Using rev-vdW-DF2 in VASP, runs at several settings of the number of layers are made until the minimum direct gap of PbI2 (Cmce) lies within 0.02 eV of 2.34 eV. Calculations are available only at 1, 2, 3 and 4 layers.

A first calculation at 2 layers gives 2.46 eV. The result is too high. With only one point the direction is unknown, so the next run is at 1 layer, giving 2.88 eV. The wrong direction was taken. At 4 layers, on the other side, the value is 2.28 eV. Since the results at 2 layers and 4 layers bracket the target, a run at 3 layers follows. It gives 2.34 eV. This meets the target of 2.34 eV within the tolerance, and no further runs are needed.